Matching a chosen minimum direct gap within a set of crystals that contain magnesium

We calculate the minimum direct gap of 17 crystals that contain magnesium with LAK in VASP 6.6.1, one candidate at a time, until one comes within 0.20 eV of 3.08 eV. The structures used here were relaxed beforehand with r2SCAN. To guide the choice, here is the known mean atomic mass of each candidate.

```
candidate	structure	mean atomic mass (u)
Mg3Sc2Al3InO12	Cm	26
MgHg7O8	Cm	97
Mg4ZrSnO8	P2/m	31
MgCd7Se8	P3m1	90
MgBe2As2	P-3m1	38
Mg4Zn3O7	R3m	29
MgZnTe2	R3m	86
Mg3Hf2O7	Cmc2_1	45
Mg2Ge	antifluorite	40
Mg4Si3GeN8	P1	23
Mg6Sb3As	R-3m	59
MgHg3S4	Pm	94
Sr2MgSn2O7	P-42_1m	46
Mg3Ti2O7	Cmc2_1	23
MgZnCd2O4	R3m	47
Mg2ZnO3	P6_3mc	27
MgZn4S5	R3m	45
```

In earlier results for crystals that contain magnesium, the minimum direct gap was mostly smaller where the mean atomic mass was higher. We use that to pick the next candidate. We start with Mg2Ge, which gives 2.11 eV. Since we fell short, the next choice is Mg4Si3GeN8, with a lower mean atomic mass of 23 u. Its result is 5.14 eV. Going by a straight line through the last two points, the target should sit at a mean atomic mass of about 35 u. The best match still available is MgBe2As2, with 38 u. Its result is 3.08 eV. That matches 3.08 eV within the tolerance, so this crystal is the one, found after three runs.